## Target formation energy within crystals of space group Imm2 that contain tellurium

Calculations with rev-vdW-DF2 in CP2K, one candidate at a time, look for a formation energy of −0.4917 eV/atom within 0.0300 eV/atom among 10 crystals of space group Imm2 that contain tellurium. The volume per atom of the candidates, from earlier calculations:

\begin{tabular}{lr}
\hline
candidate & volume per atom (Å³) \\
\hline
Sc2GeTe2Se2 & 26.714 \\
BiSbTe2Se & 32.015 \\
Zn3TeSeS & 24.081 \\
SbAsTe2Se & 28.596 \\
WMo3Te8 & 26.521 \\
Cd3TeSeS & 30.235 \\
Hf3WTe8 & 29.722 \\
W2TeS3 & 20.377 \\
InSbTe2Se & 30.173 \\
Hg3TeSeS & 31.187 \\
\hline
\end{tabular}

In earlier results for crystals of space group Imm2 that contain tellurium, volumes per atom and formation energies mostly rise together: a larger volume per atom usually means a higher formation energy. This guides the choice. First candidate: Hg3TeSeS, −0.1142 eV/atom. Above the target, so a smaller volume per atom is tried next. Sc2GeTe2Se2, at 26.714 Å³, gives −1.0230 eV/atom. A straight line through the last two results gives a volume per atom of about 29.329 Å³. The nearest candidate left, Hf3WTe8 with 29.722 Å³, gives −0.4966 eV/atom. Match found after three runs: this crystal meets −0.4917 eV/atom within tolerance.